# Finding the share of In replaced by Al that gives In4Sb3As (P-43m) the wanted density

The aim is to find the share of In replaced by Al at which In4Sb3As (P-43m) has a density of 4.63 g/cm³, to within 0.08 g/cm³. Each run uses PBEsol in ABINIT. The accessible settings are limited to 0, 25, 50, 75 and 100 %.

Run one is made at 50 % and gives 5.00 g/cm³.

The result lies above the target. To learn which way to move, a second run is made at 0 %. It gives 5.66 g/cm³.

A straight line through the last two runs reaches the target at about 78 %. The nearest available setting is 75 %, which gives 4.59 g/cm³.

The target was 4.63 g/cm³. This result is within the tolerance, so no further run is needed.